Which of the crystals of space group Imm2 has the wanted maximum zone-centre phonon frequency without LO shift

Out of 12 crystals of space group Imm2, I wanted one whose maximum zone-centre phonon frequency without LO shift came to 312.80 cm⁻¹ within 10.00 cm⁻¹. I ran SevenNet-l3i5 calculations in SevenNet, one candidate after another. Here is the mean atomic mass for each candidate, which was known beforehand.

| candidate | mean atomic mass (u) |
|---|---|
| Si2GeSnSe8 | 73 |
| Sr6SiGeO2 | 66 |
| CdHg4Se5 | 131 |
| SiGe9 | 68 |
| Hg5TeSe2S2 | 135 |
| YScAl2O6 | 28 |
| AlGa2As3 | 65 |
| SrRu2PbO6 | 59 |
| Sc2GeTe2Se2 | 82 |
| CdHg4S5 | 108 |
| Zr2HfTaMo2 | 122 |
| CdHg4Te5 | 155 |

Earlier results for crystals of space group Imm2 showed that those with a higher mean atomic mass mostly had a lower maximum zone-centre phonon frequency without LO shift, so I used that to guide the choice.

1. I started with CdHg4S5, which gave 266.25 cm⁻¹.
2. Since the value was too low, I went for Sc2GeTe2Se2, with a lower mean atomic mass of 82 u. It came out at 211.26 cm⁻¹.
3. The step to Sc2GeTe2Se2 led away from the target, against expectation, so the mean atomic mass did not tell the whole story. The search continued. Since the value was too low, I went for SrRu2PbO6, with a lower mean atomic mass of 59 u. It came out at 545.11 cm⁻¹.
4. A linear estimate from the previous two results put the target at a mean atomic mass near 75 u. Next was Si2GeSnSe8, whose mean atomic mass of 73 u was the closest left, and it came out at 312.16 cm⁻¹.

Since that was close enough to 312.80 cm⁻¹, this crystal was the one sought.